Which biaxial strain in its plane gives CdI2 (single layer) the wanted minimum direct gap

Question: for which biaxial strain in its plane is the minimum direct gap of CdI2 (single layer) equal to 2.703 eV, within 0.009 eV? I settle it with calculations at the PBEsol+D3 level in SIESTA. For the calculations, I am limited to -3, -1.5, 0, +1.5 and +3 %.

At -1.5 % I obtain 2.723 eV.

Too high. I need a second run to see which way to move, and at 0 % I obtain 2.756 eV.

A straight line through the last two runs reaches the target at about -2.4 %. The nearest available setting is -3 %, which gives 2.677 eV.

The target of 2.703 eV lies between the results for -3 % and -1.5 %, which are neighbouring settings, but neither result is within the tolerance. The closest is -1.5 %, with 2.723 eV. A straight line between the two results reaches the target at about -2.2 %.